The aim of this search is to find which of 9 crystals that contain titanium has a shear modulus of 46.61 GPa, within 5.00 GPa. The shear modulus is calculated with PET-OMat-S in UPET for one candidate at a time. The formation energy of each candidate, known from earlier calculations, is listed in the table below.

| candidate | formation energy (eV/atom) |
|---|---|
| TiAlCoNi (Pmmm) | −0.511 |
| Ti4ZnAu (C2/m) | −0.282 |
| TiTaNbC3 (I4mm) | −0.720 |
| TiNb3N4 (Imm2) | −1.252 |
| TiTaN (P3m1) | −1.157 |
| ZrTiSi3Ge (C2) | −0.490 |
| Ti2AlCo2Ir (Amm2) | −0.512 |
| Zr3TiRe8 (P3m1) | −0.340 |
| TiNiBi2Te6 (R3) | −0.197 |

Among crystals that contain titanium, earlier results show that those with a higher formation energy mostly have a lower shear modulus. This trend guided the choice of candidates.

The search begins with TiAlCoNi, for which the calculation gives 58.44 GPa. As this is above the target, the next candidate is ZrTiSi3Ge, whose formation energy of −0.490 eV/atom is higher. Its calculation yields 87.19 GPa. The result for ZrTiSi3Ge moved away from the target, contrary to the rule of thumb, which shows that the formation energy is not the only factor. The search nevertheless continues. Since the result lies above the target, the next candidate should have a higher formation energy. This is Ti4ZnAu, with −0.282 eV/atom, and its calculation gives 47.77 GPa. This crystal is therefore the one that was sought, found after three runs.